## Target formation energy among crystals that contain ruthenium

Using PBE in SIESTA 5.4.2, I calculate the formation energy of 12 crystals that contain ruthenium one at a time until one gives -0.2649 eV/atom within 0.0600 eV/atom. The mean nearest-neighbour distance of each candidate is known from earlier calculations and is listed below.

```
candidate      structure  mean nearest-neighbour distance (Å)
CoPtRu2Si8          P2/m                                 2.38
AgRu3               Cmmm                                 2.73
RuSi2           fluorite                                 2.47
RuMoN2              Pnnm                                 2.16
BaSr2Ru3O9        P4/mmm                                 2.15
HfRu2N3            P-3m1                                 2.17
RuWO4            P-42_1m                                 1.95
RuO2            fluorite                                 2.10
Na2RuO3             C2/m                                 2.13
VRuSi       half-Heusler                                 2.48
AlCu2Ru             R-3m                                 2.51
RuSi               P2_13                                 2.40
```

In earlier results for crystals that contain ruthenium, the formation energy mostly rises with the mean nearest-neighbour distance, so a larger mean nearest-neighbour distance points to a higher formation energy. I picked candidates on that basis. RuWO4 comes first, and its formation energy is -1.6351 eV/atom. To bring the value up, I pick CoPtRu2Si8, with a larger mean nearest-neighbour distance (2.38 Å), and get -0.3505 eV/atom. A linear estimate from the last two results points to a mean nearest-neighbour distance near 2.41 Å. The closest remaining candidate is RuSi, at 2.40 Å, which gives -0.6102 eV/atom. Contrary to the rule of thumb, RuSi took the value further from the target. The mean nearest-neighbour distance clearly does not decide everything, and I go on. Since the value is below the target, I choose AlCu2Ru, whose mean nearest-neighbour distance is larger at 2.51 Å. Its result is -0.1699 eV/atom. A linear estimate gives a mean nearest-neighbour distance of about 2.49 Å. The nearest remaining candidate is VRuSi with 2.48 Å, and its result is -0.2483 eV/atom. It matches the target of -0.2649 eV/atom, so the search ends with this crystal.